The lattice parameter a of Ta2NbN3 (P-62m) was to be brought to 5.143 Å, within 0.010 Å, by choosing the share of Ta replaced by V. Each run used PET-OMat-S in UPET. Runs were possible only at 0, 25, 50, 75 and 100 %.

The first run, at 25 %, gave 5.196 Å.

The value was above the target. With a single run the direction was unknown, so a second run followed at 50 %, giving 5.147 Å.

That met the target of 5.143 Å within the tolerance, which closed the search.